The question is at which share of Zr replaced by W the volume per atom of ZrO2 (P2_1/c) reaches 11.97 Å³, within 0.09 Å³. I answer it with PBE calculations in the unnamed plane-wave code. My calculations are restricted to the settings 0, 25, 50, 75 and 100 %, so I cannot evaluate any value in between.

I begin with a run at 75 % and obtain 10.80 Å³. The value is below the target, and one run does not show the direction. A second run at 25 % gives 11.64 Å³. From a straight line through the last two results, I expect the target near 5 %. At 0 %, the nearest setting I can use, the result is 12.02 Å³. The result lies within the tolerance. I end the search after three runs.